# Finding the strain along [111] under uniaxial stress that sets the mean nearest-neighbour distance of MgSe (rock salt)

Which strain along [111] under uniaxial stress brings the mean nearest-neighbour distance of MgSe (rock salt) to 2.721 Å? We accept results within 0.001 Å. Each run is done with the unnamed plane-wave code at the r2SCAN level. Only the settings -4.5, -3, -1.5 and 0 % are available for runs.

The first run, at 0 %, gives 2.736 Å. The search stands at a value that is too high. It is known that stretching a crystal usually moves its atoms apart. Following that, the next setting is -1.5 %. It gives 2.728 Å. Drawing a straight line through the last two results gives about -2.8 %. The next run is at -3 %, the nearest option. The result is 2.721 Å. The result falls within the tolerance. The search is done, with three runs in total.